**Finding the share of Ru replaced by Co that gives AlRu (CsCl type) the wanted longitudinal speed of sound**

Using PBE in VASP, I search for the share of Ru replaced by Co at which the longitudinal speed of sound of AlRu (CsCl type) equals 7.031 km/s, within 0.030 km/s. The settings at which I am able to carry out runs are 0, 25, 50, 75 and 100 %.

The first run, at 75 %, gives 7.280 km/s. The value is too high. With only one run I cannot tell in which direction to move, so I try 25 % next and obtain 6.742 km/s. The linear estimate from the last two runs puts the target at about 52 %. The nearest setting I can use is 50 %, and there I get 7.018 km/s. With this I have reached 7.031 km/s within the tolerance, after three runs in all.